Which of 12 crystals that contain zinc has a basal-plane lattice thermal conductivity at 300 K of 27.68 W/(m K), within 0.70 W/(m K)? The basal-plane lattice thermal conductivity at 300 K is calculated with PBEsol in the unnamed code, one candidate at a time. Below, the candidates are listed with their known mean atomic masses.

| candidate | mean atomic mass (u) |
|---|---|
| Zn2CdHgTe4 (R3m) | 119.27 |
| ZnCu2PbSe4 (I-4) | 89.44 |
| Zn3Be2SeS4 (I-4m2) | 42.14 |
| Zn2SiGeSb4 (I-4) | 89.81 |
| ZnCd4Te3Se2 (R3m) | 105.58 |
| Zn6SeS5 (P3m1) | 52.63 |
| Zn5Cd2S7 (R3m) | 55.44 |
| Zn3CdSe4 (P-4m2) | 78.05 |
| Cu2ZnSnS4 (I-4) | 54.93 |
| Mg2Zn2TeS3 (P3m1) | 50.39 |
| ZnIn2Te4 (I-4) | 115.06 |
| Zn3Hg2SeS4 (I-4m2) | 80.45 |

To choose among the candidates, we use what earlier results show for crystals that contain zinc: a higher mean atomic mass mostly comes with a lower basal-plane lattice thermal conductivity at 300 K. We start with ZnIn2Te4. Its basal-plane lattice thermal conductivity at 300 K comes out as 2.49 W/(m K). Too low, so a lower mean atomic mass is wanted next. Zn3Be2SeS4, with 42.14 u, gives 27.84 W/(m K). This crystal is the one that was looked for, so the search stops here.